To find at which pressure the mean nearest-neighbour distance of Al2In2SbN3 (P3m1) comes to 2.0726 Å, within 0.0005 Å, we ran calculations with r2SCAN+D3(BJ) in VASP 6.6.1. The available settings are limited to 0, 0.5, 1 and 2 GPa, and no runs are possible between or beyond them.

The search begins at 2 GPa. The result is 2.0639 Å. So far the result is too low. It is known that pressure usually brings the atoms closer together, and this points to 0.5 GPa as the next setting. That run gives 2.0706 Å. Drawing a straight line through the last two results gives about 0.05 GPa for the target. The closest setting that can be run is 0 GPa. It gives 2.0729 Å. The value falls within the tolerance of the target, which completes the search in three runs.